We sought the pressure at which the lattice parameter a of Ca4SbBr2N (I-4m2) reaches 5.67 Å, within 0.01 Å, using PET-OMAD-S calculations in UPET 0.3.1. Only the settings 0, 1, 2, 3 and 4 GPa are accessible in the present set of runs.

We started at 0 GPa, which gives 5.79 Å. At this stage the result was too high. It is known that pressure usually shortens the lattice parameters, so 1 GPa was chosen next, giving 5.75 Å.

From a straight line through the two most recent points, the target lies at roughly 3.0 GPa. At 3 GPa, the closest setting available, we obtain 5.68 Å. Since this result is within the tolerance, no further runs were needed. In total, the search took three runs.